We search among 13 crystals that contain silicon for one with a mean nearest-neighbour distance of 2.6481 Å within 0.0300 Å, computing one candidate at a time with MACE-MPA-0 in MACE 0.3.16.

The candidates and their known mean atomic mass are:

\begin{tabular}{lrr}
\hline
candidate & structure & mean atomic mass (u) \\
\hline
ScHfSi & P6\_3/mmc & 83.84 \\
TiMoSi2Ge2 & C2 & 57.54 \\
Si3SnC4 & Amm2 & 31.38 \\
CaCo2Si4O12 & C2 & 24.33 \\
Ni3RuSi2Ge2 & Pm & 59.82 \\
Si3GeC2 & I-4m2 & 30.15 \\
Ni2SiGe & Pmn2\_1 & 54.53 \\
TiSi2O6 & I4/mmm & 22.23 \\
Ta2CrSi6 & C222 & 64.71 \\
Ti2Mo2SiGe & P4mm & 64.72 \\
NbReSi2Ge2 & Cm & 80.09 \\
VMo2Si6 & Fmmm & 45.71 \\
CaZrSi2 & Amm2 & 46.87 \\
\hline
\end{tabular}

Earlier results indicate that, among crystals that contain silicon, the mean nearest-neighbour distance is mostly larger when the mean atomic mass is higher. We let this guide the search.

Candidate one is TiSi2O6, which yields 1.9766 Å.

This is too low, so we take a crystal with a higher mean atomic mass next: Ni3RuSi2Ge2, whose mean atomic mass is 59.82 u. It gives 2.3569 Å.

Too low. Next comes NbReSi2Ge2, with a higher mean atomic mass of 80.09 u. We obtain 2.6396 Å.

The result lies within the tolerance. We take this crystal as the answer and end the search.